Find, with PBEsol in GPAW, the biaxial strain in the (100) plane that gives HfTi2VO8 (Cmm2) a volume per atom of 10.93 Å³ within 0.02 Å³. The available settings are -1, -0.5, 0, +0.5 and +1 %, and no others.

A first run at 0 % yields 10.78 Å³. Value too low. Since stretching a crystal usually gives it more volume, next: +1 %, giving 10.94 Å³.

This matches 10.93 Å³ within the tolerance. The search ends after two runs. Exactly 10.93 Å³ would need about +0.938 %, by interpolation between runs.